We look among 10 films that contain arsenic for one whose ionisation energy equals 5.23 eV to within 0.02 eV. Each candidate in turn receives a PBEsol calculation in Quantum ESPRESSO 7.5. For each candidate, the band gap is already known from previous calculations. The table collects these values.

| candidate | crystal structure | film | band gap (eV) |
|---|---|---|---|
| In6SbAs5(010) | Cm | 19.6 Å | 0.27 |
| Ga3In2SbAs4(11-20) | R3m | 8.4 Å | 0.92 |
| AlGaAsN(11-20) | R3m | 5.3 Å | 0.51 |
| Al3In2As4P(010) | Imm2 | 8.2 Å | 0.92 |
| Al3Ga2As3P2(010) | Cm | 4.0 Å | 1.82 |
| Ga2In2SbAsN2(11-20) | – | 7 Å, Sb at the surface | 0.17 |
| Ga2In2As3P(010) | Cm | 6.2 Å | 0.32 |
| AlGa3As2P2(11-20) | R3m | 5.9 Å | 0.24 |
| ZnCdAsI(11-20) | R3m | 8.9 Å | 1.34 |
| GaIn4As4P(100) | I-4m2 | 8.4 Å | 0.87 |

The choice of candidates draws on earlier results for films that contain arsenic: within this group, a higher ionisation energy mostly accompanies a larger band gap.

We take Al3Ga2As3P2(010) first and obtain an ionisation energy of 5.63 eV. We are above the target and move to Ga3In2SbAs4(11-20), whose band gap of 0.92 eV is smaller. This gives 4.88 eV. The last two results, joined by a straight line, point to a band gap of about 1.34 eV. Of the candidates left, ZnCdAsI(11-20) (1.34 eV) comes closest, and its calculation returns 5.24 eV. This is the crystal the search looks for, and the search ends after three runs.